Finding a crystal with a set mean nearest-neighbour distance among crystals that contain indium

The goal is a mean nearest-neighbour distance of 2.40 Å, to within 0.02 Å, among 11 crystals that contain indium. Candidates are calculated one after another with PET-OMAD-S+D3(BJ) in UPET. The table gives the known mean atomic mass of every candidate.

| candidate | structure | mean atomic mass (u) |
|---|---|---|
| Sc2InN3 | P-3m1 | 41.13 |
| ScAlIn2N4 | Cm | 44.70 |
| Sc2AlInN4 | P4mm | 35.97 |
| Al2Ga3InN6 | Cm | 38.50 |
| ScInCu2O4 | C2/m | 43.86 |
| AlIn5N6 | P3m1 | 57.09 |
| Ga2In3As5 | Imm2 | 85.85 |
| AlInBN3 | Cm | 32.44 |
| In6SbAs3P2 | P31m | 91.45 |
| ScGa2In3P6 | Cm | 59.56 |
| Al2In2AsP3 | Amm2 | 56.43 |

The mean atomic mass serves as a guide here, since earlier results for crystals that contain indium show that a higher mean atomic mass mostly comes with a larger mean nearest-neighbour distance.

First run: ScInCu2O4, giving 1.89 Å.

The result is below the target. We move to a higher mean atomic mass and take Ga2In3As5 (85.85 u), which gives 2.49 Å.

The value exceeds the target, so the next candidate has a lower mean atomic mass. AlIn5N6, at 57.09 u, gives 2.07 Å.

Below the target. Next is ScGa2In3P6, whose mean atomic mass is higher at 59.56 u, with a result of 2.41 Å.

This crystal is the one sought, and the search ends here.